Crystals of two elements with a given longitudinal speed of sound

For 14 crystals of two elements, the question is which one has a longitudinal speed of sound of 4.0 km/s within 0.1 km/s. Runs use PET-MAD-S 1.6 with UPET, one crystal at a time.

For each candidate, the volume per atom is known from earlier calculations:

```
candidate    structure  volume per atom (Å³)
WP              I4_1md                14.449
Ge5Pb             P2_1                23.412
RuBi2             Pnnm                24.020
TeO3              R-3c                11.553
TiMo3           P4/mmm                15.817
Al3In           I4/mmm                18.253
HfO2            rutile                12.526
TiMo3             Cmmm                15.847
MgCd3       Cu3Au type                21.135
LaMg2      cubic Laves                27.997
Si9Sn              R3m                21.452
TlCl              Cmcm                30.785
SiSn5            P-3m1                32.733
LuS          rock salt                19.393
```

The candidates are crystals of two elements. Earlier results for crystals of two elements indicate that a larger volume per atom mostly comes with a lower longitudinal speed of sound, and this guides which candidate is tried. The search begins with LuS, whose longitudinal speed of sound comes out at 4.5 km/s. The next candidate, Si9Sn, has a larger volume per atom of 21.452 Å³ and gives 7.1 km/s. With Si9Sn, the result moved the wrong way despite its volume per atom. Other factors play a part, and the search goes on. The next candidate, TlCl, has a larger volume per atom of 30.785 Å³ and gives 2.1 km/s. A straight line through the last two results puts the target at a volume per atom of about 27.238 Å³. LaMg2 comes nearest among those left (27.997 Å³) and gives 4.0 km/s. With this result the crystal meets the target of 4.0 km/s, after four runs in all.